## Target net spin moment per atom among crystals that contain aluminium

A crystal with a net spin moment per atom of 0.20 μB, within 0.03 μB, is sought among 12 crystals that contain aluminium. One candidate at a time is calculated with PBEsol in VASP. For each candidate, the density of states near the Fermi level has been calculated before. These values are summarised in the table that follows.

```
candidate   structure  DOS within 0.2 eV of the Fermi level (states/eV per atom)
AlFe2BiO6        C2/m                                                      0.353
AlFeNi3Pd3      P-4m2                                                      0.757
Al2CoCu2          R3m                                                      0.678
Sc2AlCo        P4/mmm                                                      0.528
Al3CoNi2       P4/mmm                                                      0.487
Sc2AlRuO6         R-3                                                      0.573
AlCo2Ni          C2/m                                                      1.299
AlCoNO         Pmc2_1                                                      0.745
TiAl3Co3Mo       R-3m                                                      0.745
AlFe3Ni3Sb       Amm2                                                      0.794
AlCo2Cu        P4/mmm                                                      1.229
Al4Co2NiAg       Pmmm                                                      0.434
```

Earlier results for crystals that contain aluminium show that those with a higher density of states near the Fermi level mostly have a larger net spin moment per atom. This guides the choice among the candidates.

1. For Al4Co2NiAg, the first candidate, the net spin moment per atom is 0.12 μB.
2. Since the value is too low, Sc2AlCo is taken next for its higher density of states near the Fermi level of 0.528 states/eV per atom. The result is 0.13 μB.
3. A linear estimate gives a density of states near the Fermi level of about 1.186 states/eV per atom. Among the remaining candidates, AlCo2Cu comes closest at 1.229 states/eV per atom. It gives 0.31 μB.
4. From a straight line through the last two results, the target lies at a density of states near the Fermi level of about 0.801 states/eV per atom. The next candidate is AlFe3Ni3Sb, with 0.794 states/eV per atom. Its result is 0.78 μB.
5. Contrary to the expected trend, AlFe3Ni3Sb lies further from the target. The density of states near the Fermi level alone does not decide the outcome. Since the value is too high, Sc2AlRuO6 is taken next for its lower density of states near the Fermi level of 0.573 states/eV per atom. The result is 0.10 μB.
6. Drawing a straight line through the last two results gives a density of states near the Fermi level near 0.605 states/eV per atom. Al2CoCu2, with a density of states near the Fermi level of 0.678 states/eV per atom, is the nearest candidate left and yields 0.18 μB.

This crystal is the one that was sought. Its value matches the target of 0.20 μB within the tolerance.